Problem: at which pressure does the density of Ga2O3 (R-3c) reach 6.242 g/cm³, within 0.009 g/cm³? We answer this with PBE+D3(BJ) calculations in SIESTA. Calculations are available only at the following settings: 0, 1.5, 3 and 6 GPa.

At 0 GPa, the first result is 6.195 g/cm³.

Recall that pressure raises the density. The value so far being too low, the next run takes 1.5 GPa, and the result is 6.240 g/cm³. We have reached the target of 6.242 g/cm³ within the tolerance, so we stop.